Question: for which biaxial strain in the (001) plane is the in-plane stress of Ge3SnSe4 (Pm) equal to -1.4 GPa, within 0.2 GPa? I settle it with calculations at the rev-vdW-DF2 level in VASP. I can only carry out calculations at -3, -1.5, +1.5 and +3 % and at no other setting.

The first run, at -3 %, gives -2.8 GPa. So far the value is too low. From physics, more stretching needs more tensile stress. I therefore continue with -1.5 %, and the result is -1.4 GPa. The result lies within the tolerance, and I end the search.